We want to find the biaxial strain in the (010) plane at which Si2Ge3SnN8 (Pm) has a band gap of 1.97 eV, to within 0.02 eV. The calculations are done with PBE in CP2K 2026.2. In this protocol, the allowed settings are fixed to -0.5, 0, +0.5 and +1 %. Intermediate settings cannot be run.

Run 1 is made at 0 %. Result: 2.06 eV. That is too high. With one run we cannot tell which way to go, so a second run is made at +0.5 %. It gives 1.96 eV. Since this value is within the tolerance, we stop here, after two runs. For reference, interpolation between the runs gives about +0.450 % for exactly 1.97 eV.